Search of crystals that contain lead for a given maximum zone-centre phonon frequency without LO shift

This search looks for a crystal among 11 crystals that contain lead whose maximum zone-centre phonon frequency without LO shift comes to 282.04 cm⁻¹, to within 20.00 cm⁻¹. Each is calculated in turn with MACE-MPA-0 in MACE.

Known mean atomic mass for each candidate:

| candidate | mean atomic mass (u) |
|---|---|
| SnPbBi2O6 (R32) | 83.99 |
| GeSnPb3 (Cm) | 162.59 |
| LiAu2Sn2Pb (R3m) | 140.92 |
| ZrPbSe3 (P4mm) | 107.07 |
| ZrSn2Pb3O9 (P4/mmm) | 72.95 |
| Nb2SnPb3O9 (P4/mmm) | 71.34 |
| CaSn2PbO6 (I-42m) | 58.07 |
| AgPbI3 (Cmcm) | 139.15 |
| SrZr2PbO6 (Cm) | 57.33 |
| CaZr2Pb2 (P4/nmm) | 127.39 |
| Ba2Sn3PbO9 (P4/mmm) | 65.47 |

Guide for the selection: in earlier results for crystals that contain lead, mean atomic masses and maximum zone-centre phonon frequencies without LO shift mostly move in opposite directions.

Run 1, Ba2Sn3PbO9: 668.25 cm⁻¹. Result too high. Next candidate CaZr2Pb2, mean atomic mass 127.39 u, higher than before. Result 143.54 cm⁻¹. Linear estimate: mean atomic mass near 111.05 u. ZrPbSe3, at 107.07 u, is nearest among those left and gives 291.55 cm⁻¹. This crystal is the one the search was looking for.